Mean nearest-neighbour distance of ZrPtSe2S2 (single layer) as a function of biaxial strain in its plane

The goal is a mean nearest-neighbour distance of 2.4763 Å for ZrPtSe2S2 (single layer), within 0.0004 Å. The setting varied is the biaxial strain in its plane. Calculations use r2SCAN in VASP. Runs are possible only at the following settings: -0.75, 0, +0.75 and +1.5 %.

Run one uses 0 %. It yields 2.4704 Å. The current value is too low. It is known that stretching a crystal usually moves its atoms apart. The search therefore moves to +1.5 %, which gives 2.4763 Å. The result matches the target of 2.4763 Å within the tolerance. No further runs are needed.